# Selecting among crystals of space group P4/nmm that contain osmium by density

Among 8 crystals of space group P4/nmm that contain osmium, one with a density of 7.9 g/cm³, within 0.3 g/cm³, is sought. Calculations use PBE in VASP, one candidate per run.

The table gives the known mean atomic mass of every candidate.

```
candidate,mean atomic mass (u)
Os,190.2
TbOsB,120.0
ZnOsTe,127.7
ZrFeOs,112.4
Sc2Os,93.4
TmOsH,120.1
Os2Bi,196.5
NaOs,106.6
```

The choice is guided by earlier results for crystals of space group P4/nmm that contain osmium: where the mean atomic mass is higher, the density is mostly higher as well. Candidate one, Os2Bi, yields 17.1 g/cm³. The value is too high. TmOsH, whose mean atomic mass is lower at 120.1 u, gives 12.4 g/cm³. NaOs follows, chosen for its lower mean atomic mass of 106.6 u. Result: 8.4 g/cm³. To bring the value down, Sc2Os (mean atomic mass 93.4 u, so lower) is tried: 7.7 g/cm³. The result lies within the tolerance, so the search stops at this crystal.